Target: a volume per atom of 7.92 Å³ ± 0.01 Å³ for LiAlO2 (R-3m). Setting varied: strain along [0001] under uniaxial stress. Method: rigid-ion Morse, run in LAMMPS. Only the settings -0.5, 0, +0.5 and +1 % are available for runs.

First run: 0 %, giving 7.94 Å³.

So far the value is too high, and stretching a crystal usually gives it more volume. Hence the next run uses -0.5 %. Result: 7.92 Å³.

That is within the tolerance. The search stops here, after two runs.